# Finding the share of Se replaced by S that gives Bi2TeSe2 (R-3m) a chosen band gap

The task is to find the share of Se replaced by S at which Bi2TeSe2 (R-3m) has a band gap of 0.927 eV, to within 0.020 eV. The calculations use rev-vdW-DF2 in VASP. Only the following settings are available for runs: 0, 33.3, 66.7, 83.3 and 100 %.

The first run, at 100 %, gives 1.019 eV. The result at the extreme setting exceeds the target, which leaves settings on a single side. Of these, 66.7 % is the next to run, and it returns 0.861 eV.

A straight line through the last two runs reaches the target at about 81 %. The nearest available setting is 83.3 %, which gives 0.935 eV. That is within the tolerance, and the search is complete.